At which biaxial strain in the (110) plane does the mean nearest-neighbour distance of AlTlF4 (I4/mcm) come to 2.0137 Å, within 0.0007 Å? We settle this by calculations with PET-OMat-S in UPET. Calculations are available only at the following settings: -0.75, 0, +0.75 and +1.5 %.

We begin at +0.75 % and obtain 2.0150 Å. With the result too high, we can rely on a simple physical fact: stretching a crystal usually moves its atoms apart. The setting that this suggests next is -0.75 %, and it gives 2.0053 Å. Since the results at -0.75 % and +0.75 % bracket the target, the next run is at 0 %, in between, and it yields 2.0113 Å. Neither 0 % nor +0.75 % gives a result within the tolerance, although the target of 2.0137 Å lies between their results. Since they are neighbouring settings, there is nothing left to try. We report +0.75 % as the closest, with 2.0150 Å, and note that a straight line between the two results reaches the target near +0.49 %.